Which of the films that contain tellurium has the wanted electron affinity

The question is which of 12 films that contain tellurium reaches an electron affinity of 2.144 eV within 0.090 eV. Each candidate gets its own LDA calculation in Quantum ESPRESSO. Earlier calculations give the following band gap for the candidates:

| candidate | crystal structure | film | band gap (eV) |
|---|---|---|---|
| Cd2TeSe(11-20) | P3m1 | 11.0 Å | 1.180 |
| ZnCd2Te2S(010) | Imm2 | 4.3 Å | 1.187 |
| ZnHg4Te5(100) | Imm2 | 4.5 Å | 1.398 |
| CdTe(110) | zinc blende | 4.5 Å | 1.888 |
| BaCuTeF(100) | P4/nmm | 6.5 Å | 0.733 |
| ZnCd2Hg3Te6(010) | Cm | 20.2 Å | 0.510 |
| Cs2TeCl6(111) | Fm-3m | 17.4 Å | 2.365 |
| Zr2TeSO2(100) | P2_1 | 11.6 Å | 0.951 |
| Pb2TeSe(11-20) | R-3m | 4.4 Å | 1.171 |
| SnPb2TeSe2(110) | I4/mmm | 9.2 Å | 0.211 |
| Na2Te(111) | antifluorite | 4.1 Å | 2.213 |
| Hg2TeSe(11-20) | P3m1 | 8.8 Å | 0.711 |

I rely on a trend seen in earlier results for films that contain tellurium: those with a larger band gap mostly have a smaller electron affinity. The first candidate is ZnCd2Hg3Te6(010), and its electron affinity comes out as 4.575 eV. Too high, so I move to a larger band gap and pick Na2Te(111) (2.213 eV). The result is 2.160 eV. This is the crystal I was looking for.